### Biaxial strain in the (0001) plane required for a target density in GaInAsP (P3m1)

This record addresses the following question: at which biaxial strain in the (0001) plane does the density of GaInAsP (P3m1) reach 4.611 g/cm³, within 0.010 g/cm³? The answer is determined by calculations with PBE in CP2K. Calculations are available only at the following settings: 0, +1, +2 and +3 %.

At 0 %, the initial calculation yields 4.756 g/cm³. As stretching a crystal usually lowers its density, and the value obtained so far was too high, the search continued with +1 %. The result was 4.682 g/cm³.

A linear estimate from the last two results places the target near +2.0 %. The closest setting, +2 %, gives 4.610 g/cm³. With this result the target of 4.611 g/cm³ is met within the tolerance, and the search ends.